### A crystal with a chosen maximum zone-centre phonon frequency without LO shift among crystals that contain tantalum

This entry follows a search among 12 crystals that contain tantalum for a maximum zone-centre phonon frequency without LO shift of 451.84 cm⁻¹, to within 20.00 cm⁻¹. Each candidate was calculated in turn with PET-MAD-S 1.6 in UPET 0.3.1.

Previous calculations already provide the mean nearest-neighbour distance for all candidates. They are collected in the table.

| candidate | mean nearest-neighbour distance (Å) |
|---|---|
| ZrTa3Si4 (Pm) | 2.50 |
| TaSi4C5 (R3m) | 1.91 |
| TaRuP2 (Pmm2) | 2.46 |
| TaNbN2 (P-3m1) | 2.20 |
| TaSiB2 (R-3m) | 2.20 |
| Ti2Ta (P3m1) | 2.72 |
| Hf2TiTaN4 (I-4m2) | 2.20 |
| TaW3Si6Ge2 (Cm) | 2.61 |
| ZrTa2 (I4/mmm) | 2.87 |
| TaW2 (I4/mmm) | 2.76 |
| Ta2Si3Ge (Amm2) | 2.67 |
| TaW7 (P-4m2) | 2.61 |

For crystals that contain tantalum, previous calculations suggest a simple rule: where the mean nearest-neighbour distance is larger, the maximum zone-centre phonon frequency without LO shift is mostly lower. The next candidate is picked accordingly.

The search begins with Ta2Si3Ge, which gives 303.66 cm⁻¹. Since the value is too low, the next candidate should have a smaller mean nearest-neighbour distance. That is ZrTa3Si4, at 2.50 Å, and it yields 462.24 cm⁻¹. ZrTa3Si4 meets the target with 462.24 cm⁻¹, after two runs.